For ZnCdTeSe (R3m), the share of Te replaced by S giving a mean nearest-neighbour distance of 2.47 Å (within 0.01 Å) is determined by Stillinger-Weber calculations in LAMMPS 22 Jul 2025. Calculations are available only at 0, 33.3, 66.7 and 100 %.

We start at 0 % and obtain 2.55 Å.
With the value of the first run too high at the extreme setting, the search can proceed in one direction only. It continues with 66.7 %, giving 2.49 Å.
The last two runs, joined by a straight line, point to about 89 %. The nearest setting, 100 %, gives 2.47 Å.
This satisfies the target within tolerance, and the search ends.